### Locating the strain along [1-100] under uniaxial stress at which Zn6Te5Se (P3m1) attains a prescribed transverse strain

This section follows a search for the strain along [1-100] under uniaxial stress that gives Zn6Te5Se (P3m1) a transverse strain of 0.57 %, within 0.06 %, the transverse strain being calculated with PBEsol in VASP 6.6.1. Runs are possible at no settings other than -2, -1, +1 and +2 %, so the question can be answered only to within the spacing of this set.

The first run, at -1 %, gives 0.28 %.

It is known that a crystal that is stretched in one direction usually shrinks across it. With the current value too low, this fixes the side on which the search must continue, and the run with -2 % returned 0.57 %. That is close enough to 0.57 %, so no further run is needed.